Let me now determine at which biaxial strain in the (010) plane the density of PdSe2 (P2_1/c) equals 6.349 g/cm³ to within 0.020 g/cm³. I calculate it with optPBE-vdW, running VASP 6.6.1. Keep in mind that the only settings I am able to compute are -3, -2, -1 and 0 %.

To start, I take 0 % and get 6.250 g/cm³. Since the value is too low and stretching a crystal usually lowers its density, I shift to -1 %. The result there is 6.356 g/cm³.

The result lies within the tolerance of the target, so I am done after two runs. Interpolating between the runs, I would expect exactly 6.349 g/cm³ at about -0.93 %.